We want the volume per atom of LiCdAu2Pt4 (Pmmm) to come to 15.402 Å³, within 0.020 Å³, by changing the biaxial strain in the (001) plane. Calculations with LDA in VASP show when it does. Keep in mind that runs can be done at -1.2, 0, +1.2 and +2.4 % and nowhere in between.

A first run at 0 % gives 15.336 Å³.

So far the result is too low. We know that stretching a crystal usually gives it more volume, so we move to +1.2 % and get 15.445 Å³.

Here the search ends without a match. The results for 0 % and +1.2 % bracket 15.402 Å³, but neither is close enough. The best available is +1.2 %, giving 15.445 Å³. Straight-line interpolation puts the target at about +0.7 %.